**Finding the biaxial strain in its plane that gives ZrTeSe (single layer) the wanted film height**

For ZrTeSe (single layer), the film height should come to 3.45 Å, within 0.01 Å, and the task is to find the biaxial strain in its plane that does this. Calculations are made with PBE in VASP 6.6.1. Runs are possible only at the following settings: -2, -1, 0, +1 and +2 %.

At +1 % the result is 3.33 Å. This is below the target. To see how the value responds, I run at +2 % as well and get 3.30 Å.

The straight line through the two latest points crosses the target at roughly -3.0 %. At -2 %, the nearest setting, the value is 3.45 Å. This lies within the tolerance of the target, so the search ends here.